This work finds, by PET-OMAD-S calculations with UPET, the biaxial strain in the (001) plane for which the volume per atom of WO2 (P4_2/mnm) equals 11.343 Å³ to within 0.030 Å³. Within this study, simulations are restricted to -2.4, -1.2, 0, +1.2 and +2.4 %.

A first calculation at −2.4 % returns 10.674 Å³.
Because stretching a crystal usually gives it more volume, a result that is too low points to −1.2 % as the next setting. This run gives 10.816 Å³.
The linear estimate from the last two runs is about +3.3 %. At +2.4 %, nearest to it, the result is 11.363 Å³.
Agreement with the target of 11.343 Å³ is within the tolerance, which concludes the search after three runs.